The task is to find the thickness of a hydrogen-capped film with (10-10) faces at which the band gap of SiGe (wurtzite) reaches 0.94 eV, within 0.02 eV. Each run is an r2SCAN calculation in GPAW 26.7.0. Only the settings 6.8, 10.2, 13.6 and 16.9 Å are supported for runs.

At 6.8 Å, the first run yields 1.29 eV.

With the first run at an end of the range and its value too high, only one direction is left to explore. The workflow continues with 13.6 Å: 0.93 eV. This value is close enough to the target, and the search stops here.